Task: find the biaxial strain in the (0001) plane at which the density of AlIn3As4 (R3m) reaches 5.05 g/cm³, within 0.01 g/cm³. We answer this with PBEsol calculations in SIESTA. Only the settings -1.5, -0.75, 0, +0.75 and +1.5 % can be used for the runs.

The search starts at 0 %, with a result of 5.11 g/cm³. So far the result is too high. We use a known fact here: stretching a crystal usually lowers its density. This points to +1.5 %, which gives 5.00 g/cm³. A linear estimate from the last two runs gives about +0.82 %. The nearest setting available is +0.75 %. There we get 5.05 g/cm³. That meets the target of 5.05 g/cm³. No more runs are needed.